The question was at which biaxial strain in its plane the minimum direct gap of WMoS4 (single layer) would reach 1.86 eV, within 0.02 eV. Calculations with HSE06@PBE in GPAW 26.7.0 were used to answer it. The calculations started from structures that had already been relaxed with PBE. Only the settings 0, +1, +2 and +4 % were open to calculation.

Starting at 0 %, the calculation gave 2.29 eV. The first run used the extreme setting at one end of the available range, and its value was already too high. Only settings on one side of it could therefore bring the value down, and the next run used +2 %, which gave 2.05 eV. A straight line through the two most recent runs met the target at roughly +3.6 %. Since +4 % was the nearest available setting, it was taken next. It gave 1.85 eV. This lay within the tolerance of the target, and the search ended there after three runs.